Using SevenNet 0.13.0 with SevenNet-0, the maximum zone-centre phonon frequency without LO shift is calculated for candidates from 11 crystals of four elements, one at a time, until one reaches 737 cm⁻¹ within 30 cm⁻¹. The search is guided by the mean atomic mass, which is already known for all candidates:

| candidate | mean atomic mass (u) |
|---|---|
| TiSi2SnO8 (P-4m2) | 29 |
| MgAg2SiS4 (I-4) | 50 |
| CdSi2PbO7 (C2) | 44 |
| SrCaCo8Sn4 (I422) | 77 |
| LaInCu2O4 (C2/m) | 56 |
| CaZrIn3Sn3 (P4mm) | 104 |
| CaAl2SnO6 (R32) | 31 |
| TiSnPb2O6 (I4mm) | 68 |
| Ge3Bi2Te3Se3 (C2/m) | 114 |
| TiTaNbN3 (Imm2) | 61 |
| Zn2PbTe2Se (Cm) | 112 |

For crystals of four elements, previous results indicate that the maximum zone-centre phonon frequency without LO shift is mostly lower where the mean atomic mass is higher, and the search makes use of this.

A first calculation, for CdSi2PbO7, returns 1012 cm⁻¹.

Since the result is above the target, TiSnPb2O6 is chosen next for its higher mean atomic mass of 68 u. Its result is 747 cm⁻¹.

The result is within tolerance of the target, which identifies this as the crystal sought.